Targeting a prescribed minimum direct gap of Al3Ga3In2N8 (Pm) via the biaxial strain in the (001) plane

We determine the biaxial strain in the (001) plane at which the minimum direct gap of Al3Ga3In2N8 (Pm) reaches 2.181 eV within 0.008 eV, using HSE06@PBE calculations in GPAW. Crystal structures were relaxed beforehand with r2SCAN. Calculations are available only at the following settings: -3, -2, -1 and 0 %.

The search starts at −2 %, giving 2.132 eV. This is below the target. A second run at −1 % establishes the direction and gives 2.186 eV.

This lies within the tolerance, and the search ends. The interpolated setting for exactly 2.181 eV is about −1.09 %.